Which of 14 crystals of four elements reaches a maximum zone-centre phonon frequency without LO shift of 207.50 cm⁻¹, within 30.00 cm⁻¹? To answer this, I computed the maximum zone-centre phonon frequency without LO shift of one candidate at a time with PET-OMat-S in UPET 0.3.1.

The mean nearest-neighbour distance of every candidate is known from earlier calculations and is given in the following table.

```
candidate	structure	mean nearest-neighbour distance (Å)
MnNiGeSn	F-43m	2.78
BaInCuH6	F-43m	1.95
Co2NiPtSi4	Pm	2.31
AlGa3In2N6	Pm	1.98
ZrHfGeSe6	P3m1	2.71
Ti6CrAlC4	P-6m2	2.23
TaIrRuGe	P4mm	2.64
Ga2B2AsN3	Pmm2	1.77
Al2In5Sb2N5	R3m	2.17
Zn2Cd2TeSe3	Fmm2	2.57
GaCdGeH	P3m1	2.10
Zr2InCoNi	Cmmm	2.66
Y2ZnP2Br2	R3m	2.58
Ti2NiCuO6	R3	1.92
```

The choice of candidates was guided by earlier results for crystals of four elements, in which a larger mean nearest-neighbour distance was mostly accompanied by a lower maximum zone-centre phonon frequency without LO shift.

I started the search with Zr2InCoNi, whose maximum zone-centre phonon frequency without LO shift came out as 237.99 cm⁻¹.

The result lies above the target, which calls for a larger mean nearest-neighbour distance. I took ZrHfGeSe6, at 2.71 Å, and its calculation gave 188.40 cm⁻¹.

This matches the target of 207.50 cm⁻¹ within the tolerance, so the search ended here after two runs.